## Finding the strain along [001] under uniaxial stress that gives HfNb2MoN4 (Cm) a chosen volume per atom

For HfNb2MoN4 (Cm), the question is which strain along [001] under uniaxial stress brings the volume per atom to 10.861 Å³, within 0.008 Å³. Runs with PBE in VASP settle it. Only a discrete set of settings can be examined here, namely -1.5, -0.75, 0, +0.75 and +1.5 %.

At +0.75 %, the starting point, the result is 10.815 Å³.

The value so far is too low. Since stretching a crystal usually gives it more volume, the next setting lies on the side that corrects this, and it is +1.5 %. It gives 10.856 Å³.

The result meets the target of 10.861 Å³ within the tolerance, which ends the search after two runs.